MoTe2 (single layer): electron affinity against biaxial strain in its plane

Problem: find the biaxial strain in its plane for which the electron affinity of MoTe2 (single layer) equals 3.94 eV within a tolerance of 0.03 eV. Calculations use PBE in PySCF. Consider only 0, +1.5, +3 and +6 %, since runs at any other setting are not possible here.

A first calculation at 0 % gives 3.75 eV.

At the outermost setting the value is too low. The remaining candidates all lie on one side, and the next is +1.5 %. This run gives 3.93 eV. Since this agrees with the target 3.94 eV within the tolerance, the search stops here.